## Target phonon-limited electron mobility at 300 K normal to the strained plane of AlAs (zinc blende) via control of biaxial strain in the (110) plane

Objective: find the biaxial strain in the (110) plane at which the phonon-limited electron mobility at 300 K normal to the strained plane of AlAs (zinc blende) reaches 359 cm²/(V s) within 10 cm²/(V s). Each run is a PBEsol calculation in Quantum ESPRESSO 7.5. Mobilities combine HSE06 bands (VASP) with GGA electron–phonon couplings (Quantum ESPRESSO). Runs are available only at the following settings: -0.75, 0, +0.75 and +1.5 %.

The initial calculation at 0 % yields 457 cm²/(V s). Result too high. To establish the direction, the next run is at +0.75 %: 386 cm²/(V s). The target has not yet been reached in the direction of the last step, so the setting is moved further, to +1.5 %. Result: 357 cm²/(V s). The tolerance is met. No further runs are made.